# Adjusting the share of In replaced by Al to set the lattice parameter b of In4BP5 (Cm)

The question here is at which share of In replaced by Al the lattice parameter b of In4BP5 (Cm) reaches 3.934 Å, within 0.020 Å. We answer it with SevenNet-0 calculations in SevenNet. Only the settings 0, 25, 50, 75 and 100 % can be computed, and the search is restricted to these values.

We start at 0 % and obtain 3.966 Å.

Because the first run already sat at the end of the range and came out too high, every remaining setting lies on one side of it. We therefore continued with 25 % and obtained 3.889 Å.

Neither 0 % nor 25 % gives a result within the tolerance, although the target of 3.934 Å lies between them and they are adjacent among the available settings. The closer of the two is 0 %, with 3.966 Å. Drawing a straight line between their results gives an estimate of about 10 % for the target.